Using FLEUR MaX-R8.1 with PBEsol, band gap is calculated candidate by candidate to find which of 12 crystals of space group I4/mmm that contain oxygen reaches 2.79 eV within 0.10 eV. The structures used here come from relaxations with HSE06. Known values of mean atomic mass for all candidates are given in the following table.

```
candidate	mean atomic mass (u)
Bi2SO2	96.4
Bi2TeO2	115.5
Ca2SnO4	37.6
ZrPb2O4	81.4
Ca4Bi2O	84.9
Bi2SeO2	105.8
Ca2HfO4	46.1
Sr2SnO4	51.1
Ca2PbO4	50.2
Sr2SiO4	38.2
Ba2ZrO4	61.4
Sr2PbO4	63.8
```

Within crystals of space group I4/mmm that contain oxygen, previous results link a higher mean atomic mass mostly to a smaller band gap. The next candidate is chosen with this in mind.

1. We begin with Sr2PbO4, obtaining 1.51 eV.
2. Since the value is too low, Sr2SiO4 is tried next, having a lower mean atomic mass of 38.2 u. It yields 4.12 eV.
3. A straight line through the last two results puts the target at a mean atomic mass of about 51.2 u. Closest among those left is Sr2SnO4 (51.1 u), which gives 2.84 eV.

This identifies the crystal sought, which concludes the search.